The question here is which share of Si replaced by Ge gives Si3N4 (P6_3/m) a lattice parameter c of 2.905 Å, within 0.009 Å. We calculate the lattice parameter c with PBEsol, using VASP. For this question, the available settings are 0, 33.3, 50, 83.3 and 100 %, and we cannot compute any values in between.

We begin with a run at 83.3 %, which gives 3.052 Å.

This is too high, and one run does not show which way to move, so we make a second run at 33.3 %. It gives 2.965 Å.

Since the last step brings us closer without reaching the target, we go on to 0 %, which gives 2.911 Å.

The result falls within the tolerance, so no further run is needed.